Which of these 10 crystals that contain magnesium has a minimum direct gap of 3.13 eV, within 0.10 eV? I answered this with HSE06 calculations in VASP 6.6.1, one candidate after another. The crystal structures were relaxed beforehand with r2SCAN, not with the method used here. I already have the mean atomic mass for all candidates, as follows.

```
candidate  structure  mean atomic mass (u)
CaMgS2        P4/mmm                 32.13
MgCdS2         P-4m2                 50.21
Mg3Hg2O5        Immm                 55.41
Ca2MgS3        P-3m1                 33.44
Ca2MgSe3       P-3m1                 56.90
MgZnAsCl        P3m1                 50.01
MgZnGe2O6       C2/c                 33.09
MgH2            Pbcn                  8.77
Ca2MgTe3       P-3m1                 81.21
Mg5CdO6       P4/mmm                 27.49
```

Among crystals that contain magnesium, a higher mean atomic mass has mostly gone with a smaller minimum direct gap in earlier results, so I let that guide which candidate to try.

The first run, on CaMgS2, gives 3.25 eV. That is too high, so I take a crystal with a higher mean atomic mass: Ca2MgS3, with 33.44 u. It gives 4.46 eV. Against the rule of thumb, Ca2MgS3 takes the value further from the target. So the mean atomic mass is not the only factor, and the search continues. To bring the value down I go to a higher mean atomic mass: MgCdS2 at 50.21 u gives 3.18 eV. The result is close enough to 3.13 eV, which makes this the crystal I was after.